### A search over the biaxial strain in the (001) plane for a chosen volume per atom of ReW3 (P2/m)

The question here is which biaxial strain in the (001) plane brings the volume per atom of ReW3 (P2/m) to 15.30 Å³ within 0.03 Å³, and we address it with EAM in LAMMPS 22 Jul 2025. Only the settings -1, 0, +1 and +2 % were available for the calculations, and any answer must be drawn from them.

The search opens with a run at 0 %, which gives 15.10 Å³. The value so far was too low. Because stretching a crystal usually gives it more volume, the next run used +1 %, which gave 15.30 Å³. The value is therefore acceptable, and the search concludes after two runs in total.